**A hunt through crystals that contain zinc for a given bulk modulus**

Among 15 crystals that contain zinc, we seek one whose bulk modulus is 228 GPa, within 4 GPa. Calculations with PBE in VASP check the candidates one at a time. Earlier calculations give the mean nearest-neighbour distance of each candidate. The table lists them.

```
candidate             mean nearest-neighbour distance (Å)
Zn3Te2Se (Imm2)                                     2.554
MgZnTe2 (P3m1)                                      2.716
CdZnS2 (P3m1)                                       2.412
ZnAg2SiSe4 (I-4)                                    2.430
Mg5ZnS6 (Cmmm)                                      2.587
ScZnInO4 (R3m)                                      2.055
Mg3Zn2CdTe6 (P3m1)                                  2.752
Sc2ZnN2F2 (F-43m)                                   2.074
Y2ZnPt (P4/mmm)                                     3.044
Zn2CdTe3 (P3m1)                                     2.705
ZnCd3O4 (P-43m)                                     2.096
Mg2ZnCdTe2Se2 (Cmm2)                                2.614
ZnSiN2 (R-3m)                                       2.003
ZnHgSiTe4 (I-4)                                     2.618
ZnCdHgTe3 (Imm2)                                    2.783
```

Earlier results for crystals that contain zinc show a pattern. Those with a larger mean nearest-neighbour distance mostly have a lower bulk modulus. This guides the choice of the next candidate. The first candidate is CdZnS2. Its bulk modulus comes out at 59 GPa. That is too low. So the next crystal should have a smaller mean nearest-neighbour distance. We pick ZnSiN2, with 2.003 Å. It gives 230 GPa. The result is within the tolerance of the target value. This crystal is the answer.